## Search over strain along [010] under uniaxial stress for a given volume per atom of Ge2Sb2Te5 (Cm)

This part of the data set records a search for the strain along [010] under uniaxial stress that brings the volume per atom of Ge2Sb2Te5 (Cm) to 30.2 Å³, to within 0.1 Å³, using calculations with PBEsol in Quantum ESPRESSO. Because runs are possible only at -2.4, -1.2, 0, +1.2 and +2.4 %, any setting outside this list lies beyond what the data set can address.

The initial run is made at 0 % and gives 29.9 Å³. The value so far was too low, and since stretching a crystal usually gives it more volume, the search moved to +2.4 %, which gave 30.5 Å³.

A straight line through the last two runs reaches the target at about +1.2 %. The nearest available setting is +1.2 %, and the run there gives 30.2 Å³. This meets the target of 30.2 Å³ within the tolerance, and the search stopped after three runs in total.